At which share of Ge replaced by Sn does the shear modulus of Si11Ge3C2 (Cm) come to 28.51 GPa, within 0.50 GPa? We answer this with MACE-MPA-0 calculations in MACE 0.3.16. The available settings are limited to 0, 33.3, 66.7 and 100 %.

The first run, at 0 %, gives 38.69 GPa. Result of the first run: too high, at the end of the range of settings. The search therefore continues on the one remaining side, with 33.3 %, which gives 33.75 GPa. A straight line through the last two runs reaches the target at about 69 %. The nearest available setting, 66.7 %, gives 29.59 GPa. The step helped but fell short, so we go further, to 100 %, which gives 28.38 GPa. With 28.38 GPa at 100 %, the target is met after four runs.

Summary of all runs so far, in the order they were made:

```
share replaced (%)	shear modulus (GPa)
0	38.69
33.3	33.75
66.7	29.59
100	28.38
```